Question: at which pressure does the lattice parameter b of WCS (C2/m) reach 3.0504 Å, within 0.0020 Å? Calculations with r2SCAN in VASP are used to find out. We can set up runs at 0, 2.5, 5, 7.5 and 10 GPa and at no other setting.

Run 1, at 2.5 GPa, yields 3.0826 Å. So far the value is too high. Known from physics: pressure usually shortens the lattice parameters. Next run uses 5 GPa and gives 3.0718 Å. On a linear estimate the target lies at about 10.0 GPa. The closest setting that can be run is 10 GPa: 3.0515 Å. Close enough to 3.0504 Å. Stopped after three runs.